A search among crystals of space group Cmc2_1 for a chosen mean nearest-neighbour distance

Using vdW-DF-cx in SIESTA, I calculated the mean nearest-neighbour distance for one candidate at a time, to find which of 8 crystals of space group Cmc2_1 reaches 2.32 Å within 0.02 Å. Each candidate's mean atomic mass, known in advance, is given below:

| candidate | mean atomic mass (u) |
|---|---|
| K2PbO3 | 55.6 |
| GeSnS2 | 63.9 |
| GeSnSe2 | 87.3 |
| Rb2PbO3 | 71.0 |
| Cs2PbO3 | 86.8 |
| ScHO2 | 19.5 |
| ZnGeO2 | 42.5 |
| MoP2 | 52.6 |

In earlier results for crystals of space group Cmc2_1, the mean atomic masses and mean nearest-neighbour distances mostly rise together, a higher mean atomic mass going with a larger mean nearest-neighbour distance. I used this when choosing among the candidates.

The search began with MoP2, which gave 2.28 Å. The result being too low, the next candidate was K2PbO3, which has a higher mean atomic mass (55.6 u). It gave 2.32 Å. This is the crystal sought. The search took two runs in total.